Tuning the lattice parameter b of Ga6SbAs3P2 (Cm) by share of Ga replaced by Al

For Ga6SbAs3P2 (Cm), the share of Ga replaced by Al is adjusted until the lattice parameter b comes to 4.0025 Å, within 0.0005 Å. The lattice parameter b is calculated with r2SCAN in VASP. Runs are available only at 0, 33.3, 50, 83.3 and 100 %.

The first run, at 100 %, gives 4.0137 Å. The starting setting was the most extreme one available. Its value exceeded the target. Settings on the far side do not exist, so the search moved the other way. With 83.3 %, the value is 4.0105 Å. The last step went the right way but not far enough. The next run is at 50 %. It gives 4.0034 Å. The result is closer but not yet there. A run further on, at 33.3 %, gives 4.0022 Å. This is within the tolerance of the target, so the search stops.

The runs are summarized in the table below. They appear in the order in which they were carried out.

| share replaced (%) | b (Å) |
|---|---|
| 100 | 4.0137 |
| 83.3 | 4.0105 |
| 50 | 4.0034 |
| 33.3 | 4.0022 |